Among 9 crystals of space group P-62m that contain germanium, one is sought whose maximum lasting d-shell moment is 0.09 μB within 0.01 μB. Calculations with PBEsol+DMFT in w2dynamics are run on one candidate after another. Before the calculations, each structure was relaxed with r2SCAN. The calculations assume a paramagnet at 600 K.

Earlier calculations give the maximum instantaneous d-shell moment for each candidate:

```
candidate    max. instantaneous moment of a d shell (μB)
ScRhGe                                             1.204
TiCoGe                                             1.614
Zr6NiGe2                                           1.073
Ti3Ta3SiGe2                                        1.618
ScRuGe                                             1.464
ZrTiGe                                             1.636
TiTaGe                                             1.617
Zr3Ti3SiGe2                                        1.633
Ta6NiGe2                                           1.098
```

For crystals of space group P-62m that contain germanium, the maximum instantaneous d-shell moment and the maximum lasting d-shell moment have mostly risen together in earlier results. So we pick candidates with that in mind.

1. First up is Zr6NiGe2, with a maximum lasting d-shell moment of 0.05 μB.
2. Since the result is too low, we turn to ScRhGe, which has a larger maximum instantaneous d-shell moment (1.204 μB). It gives 0.03 μB.
3. Against the rule of thumb, ScRhGe ends up further from the target. The maximum instantaneous d-shell moment is not the only thing that matters here. Since the result is too low, we turn to TiCoGe, which has a larger maximum instantaneous d-shell moment (1.614 μB). It gives 0.29 μB.
4. The result is too high. We move to ScRuGe, whose maximum instantaneous d-shell moment is smaller at 1.464 μB, and get 0.09 μB.

That matches 0.09 μB within the tolerance, so this is our crystal.